This search uses HSE06@PBE in GPAW to find out at which biaxial strain in the (0001) plane the band gap of SnC (P6_3mc) comes to 1.480 eV, within 0.020 eV. Before these calculations, the crystal structures were relaxed with r2SCAN. Runs can be done only at 0, +1, +2 and +3 %, and at no other settings.

Run one is at 0 % and comes out at 1.587 eV. Run one used an extreme setting, and its value was too high. That leaves settings on one side only, and +2 % comes next, giving 1.330 eV. The last two runs, joined by a straight line, suggest about +0.8 %. At +1 %, the nearest setting on offer, the result is 1.490 eV. This is close enough to 1.480 eV, and the search ends.